I sought the biaxial strain in the (001) plane at which the mean nearest-neighbour distance of TiSiGeO6 (P2) comes to 1.6828 Å with a tolerance of 0.0005 Å, running MACE-MPA-0 calculations in MACE at several settings. The available data are limited to the settings -3, -2, -1 and 0 %.

The run at -1 %, with which I began, gives 1.6859 Å. The value so far is too high. Since stretching a crystal usually moves its atoms apart, I move to -2 %, which gives 1.6828 Å. That is close enough to 1.6828 Å, and the search is complete.